# Which of the crystals of space group Pm-3m that contain nitrogen has the required volume per atom

This search covers 11 crystals of space group Pm-3m that contain nitrogen. The goal is a volume per atom of 28.7 Å³ within 0.7 Å³, and candidates are calculated one after another using r2SCAN in VASP. For each candidate the mean atomic mass is known in advance. The values are as follows.

\begin{tabular}{lr}
\hline
candidate & mean atomic mass (u) \\
\hline
Ca3SbN & 51.2 \\
ScAl3N4 & 22.7 \\
Ba3SbN & 109.6 \\
Pb3BiN & 168.9 \\
Sr3SbN & 79.7 \\
Zr3VN4 & 47.6 \\
Sr3BiN & 97.2 \\
Sc3InN & 52.7 \\
Mg3SbN & 41.7 \\
Cd3PdN & 91.5 \\
Ti3InN4 & 39.3 \\
\hline
\end{tabular}

In earlier results for crystals of space group Pm-3m that contain nitrogen, candidates with a higher mean atomic mass mostly showed a larger volume per atom. That trend guides the selection here. Starting with Ba3SbN, we obtain 33.5 Å³. Too high. We move to a crystal with a lower mean atomic mass, namely Sr3SbN (79.7 u), which gives 28.0 Å³. That result is within the tolerance, so this crystal is the one sought.